Which of 8 point defects in crystals that contain aluminium has a maximum gap near the Fermi level of 0.567 eV, within 0.070 eV? The maximum gap near the Fermi level is calculated with r2SCAN+rVV10 in VASP, one candidate at a time.

The table below gives the distance to the site's neighbours of every candidate, taken from earlier calculations.

\begin{tabular}{lrrr}
\hline
candidate & crystal structure & defect & mean distance to neighbours (Å) \\
\hline
Sc2AlN3 & P-3m1 & O-doped, cell of 24 atoms & 2.2112 \\
Al4C3 & R-3m & As-doped, +1.5\% biaxial strain in the (0001) plane, cell of 28 atoms & 2.3157 \\
LiAlO2 & R-3m & Cd-doped, cell of 64 atoms & 2.2946 \\
AlInSbP & R3m & 25\% Be & 2.3968 \\
Al2Ga3Sb5 & I-4m2 & 20\% Bi & 2.7166 \\
Al4TeSe2S & P3m1 & Bi-doped, cell of 32 atoms & 2.6756 \\
HgAl2Se4 & C2 & 25\% Sn, +3\% biaxial strain in the (110) plane & 2.6904 \\
Al3GaO6 & R3 & Pb-doped, cell of 40 atoms & 2.2420 \\
\hline
\end{tabular}

In point defects in crystals that contain aluminium, as earlier results show, the maximum gap near the Fermi level mostly falls as the distance to the site's neighbours rises: a larger distance to the site's neighbours goes with a smaller maximum gap near the Fermi level. This guides the search. First comes As-doped Al4C3, with a maximum gap near the Fermi level of 1.067 eV. Since the value is too high, AlInSbP with 25% Be is chosen next for its larger distance to the site's neighbours, 2.3968 Å. It gives 0.588 eV. This is the crystal the search was aiming for.